Search over the biaxial strain in its plane for Al2SeS (single layer), target mean nearest-neighbour distance 2.3876 Å, tolerance 0.0020 Å. Method PBEsol, program VASP. Only the following settings are open for runs: -1.5, -0.75, 0, +0.75 and +1.5 %.

The first calculation, at 0 %, yields 2.3802 Å.

So far the value is too low. The next run uses +0.75 %, chosen because stretching a crystal usually moves its atoms apart. It gives 2.3880 Å.

The target was 2.3876 Å, and this result is within tolerance. Done.

By interpolation between the runs, the exact value 2.3876 Å corresponds to about +0.712 %.